This search uses PET-OMat-S in UPET 0.3.1 to find the strain along [001] under uniaxial stress at which Al5Ag3 (Amm2) reaches a mean nearest-neighbour distance of 2.7841 Å within 0.0030 Å. Runs were not possible at arbitrary settings. We could use 0, +0.75, +1.5 and +2.25 % and no others.

The first run, at +0.75 %, gives 2.7490 Å. The result so far is too low. Since stretching a crystal usually moves its atoms apart, the next setting should lie on the side that corrects this, so we ran +2.25 %, which gave 2.7854 Å.

At +2.25 % we get 2.7854 Å, close enough to 2.7841 Å, so the search ends after two runs. Interpolated between the runs we have, a value of exactly 2.7841 Å lies at about +2.196 %.